## Finding the pressure that gives BaZrN2 (P4/nmm) a chosen lattice parameter a

At which pressure does the lattice parameter a of BaZrN2 (P4/nmm) come to 4.10 Å, within 0.01 Å? We determine this with PBEsol in VASP 6.6.1. Only the settings 0, 4, 8, 12 and 16 GPa are open to calculation.

The first run, at 16 GPa, gives 4.01 Å. So far the result is too low, and pressure usually shortens the lattice parameters. The search therefore continues with 8 GPa and obtains 4.07 Å. From a linear estimate through the last two runs, the target lies at about 4.0 GPa. The closest setting we can use is 4 GPa, which gives 4.10 Å. This is close enough to the target of 4.10 Å, which ends the search after three runs.